Which of the films with (11-20) faces that contain arsenic came closest to the wanted ionisation energy

In this example we had 11 films with (11-20) faces that contain arsenic and wanted to find one with an ionisation energy of 5.0 eV, within 0.1 eV. We calculated the ionisation energy with r2SCAN in VASP, one candidate at a time. The structures used here came from an earlier relaxation with PBEsol. Earlier calculations had given us the band gap for each candidate. The table below lists them.

```json
[
  {"candidate": "Al5As2P3(11-20)", "crystal structure": "R3m", "film": "3.9 Å", "band gap (eV)": 2.4},
  {"candidate": "CaCd2As2(11-20)", "crystal structure": "P-3m1", "film": "8.7 Å", "band gap (eV)": 0.8},
  {"candidate": "Al3AsP2(11-20)", "crystal structure": "P3m1", "film": "9.8 Å", "band gap (eV)": 1.2},
  {"candidate": "In2AsN(11-20)", "crystal structure": "R3m", "film": "5.8 Å", "band gap (eV)": 0.4},
  {"candidate": "Ga2In2SbAsN2(11-20)", "crystal structure": "–", "film": "7 Å, Sb at the surface", "band gap (eV)": 0.2},
  {"candidate": "AlGa3As2P2(11-20)", "crystal structure": "R3m", "film": "5.9 Å", "band gap (eV)": 0.5},
  {"candidate": "Al4SbAs2P(11-20)", "crystal structure": "R3m", "film": "6.1 Å", "band gap (eV)": 0.2},
  {"candidate": "Al4AsP3(11-20)", "crystal structure": "R3m", "film": "9.8 Å", "band gap (eV)": 1.2},
  {"candidate": "In3SbAs2(11-20)", "crystal structure": "P3m1", "film": "8.8 Å", "band gap (eV)": 1.1},
  {"candidate": "GaIn4As5(11-20)", "crystal structure": "R3m", "film": "4.2 Å", "band gap (eV)": 1.8},
  {"candidate": "Al5AsP2N2(11-20)", "crystal structure": "R3m", "film": "3.6 Å", "band gap (eV)": 2.2}
]
```

Among films with (11-20) faces that contain arsenic, a larger band gap had mostly gone together with a higher ionisation energy in earlier results. This pattern helped us decide which candidate to try.

Our first calculation was for CaCd2As2(11-20), which gave 4.4 eV. Since the value was too low, the next candidate needed a larger band gap. We took Al3AsP2(11-20) (1.2 eV), which gave 5.8 eV. We drew a straight line through the last two results. It reached the target at a band gap of about 1.0 eV, so we took In3SbAs2(11-20), the closest remaining candidate at 1.1 eV. It gave 5.0 eV. This was the crystal we had been looking for, so the search stopped here.